At which biaxial strain in the (111) plane does the volume per atom of ZnS (zinc blende) reach 19.84 Å³, within 0.01 Å³? I ran Stillinger-Weber calculations in LAMMPS 22 Jul 2025 to find out. For this check, the available settings are -0.5, 0, +0.5 and +1 %, so the answer has to come from one of those.

Run 1 at +1 % comes out at 19.92 Å³.

Stretching a crystal usually gives it more volume. Given that the value is too high, 0 % is the sensible next setting, and it gives 19.75 Å³.

Drawing a straight line through the last two results puts the target near +0.53 %. I ran the nearest setting, +0.5 %, and got 19.84 Å³.

This one is inside the tolerance, and the search ends with three runs.